Here the question is which of 16 point defects in crystals that contain sulfur gives a change in volume per atom of 6.05 %. A deviation of 0.20 % is allowed. The change in volume per atom is calculated candidate by candidate, using PBE+D3(BJ) in GPAW.

Earlier calculations give the distance to the site's neighbours of each candidate. The table lists them.

| candidate | crystal structure | defect | mean distance to neighbours (Å) |
|---|---|---|---|
| In4Te2SeS | P3m1 | As-doped, cell of 32 atoms | 2.630 |
| HfTeS | P3m1 | Bi-doped, cell of 27 atoms | 3.059 |
| AlPS4 | P-42c | Sn-doped, cell of 24 atoms | 2.593 |
| TiSeS | P-3m1 | Cl-doped, cell of 24 atoms | 2.524 |
| NbMo3SeS7 | P3m1 | Sb-doped, cell of 36 atoms | 2.940 |
| WMoTe2S2 | P3m1 | P-doped, cell of 36 atoms | 2.447 |
| Sn2SeS3 | P3m1 | 16.7% I | 3.096 |
| MoS2 | P6_3/mmc | 6.25% As, +2% biaxial strain in the (0001) plane | 2.532 |
| VWTe2S2 | P3m1 | Br-doped, cell of 24 atoms | 2.558 |
| NbSeS | P3m1 | 8.33% In | 2.694 |
| MoSeS | P-6m2 | 12.5% N | 2.013 |
| Hf2SeS3 | P3m1 | Sb-doped, cell of 24 atoms | 2.923 |
| ZrSnSe3S | P3m1 | Br-doped, −1% biaxial strain in the (0001) plane, cell of 24 atoms | 2.803 |
| ZrHf2SnS8 | P2/m | Bi-doped, cell of 24 atoms | 2.692 |
| ReSeS | P-1 | 25% Cl | 2.604 |
| ZrHfSeS3 | P3m1 | Te-doped, cell of 24 atoms | 2.863 |

Earlier results for point defects in crystals that contain sulfur show a trend. Those with a larger distance to the site's neighbours mostly have a larger change in volume per atom. This guides the choice.

Sn-doped AlPS4 is calculated first. The result is 2.03 %. This lies below the target. A larger distance to the site's neighbours should help. Bi-doped HfTeS is taken next, with a distance to the site's neighbours of 3.059 Å. The result is -0.44 %. Against the rule of thumb, Bi-doped HfTeS moved the result away from the target. The distance to the site's neighbours is not the only factor. The search continues. We are below the target and therefore move to a larger distance to the site's neighbours. For Sn2SeS3 with 16.7% I, at 3.096 Å, we find 6.18 %. The search ends here. This crystal is the one sought.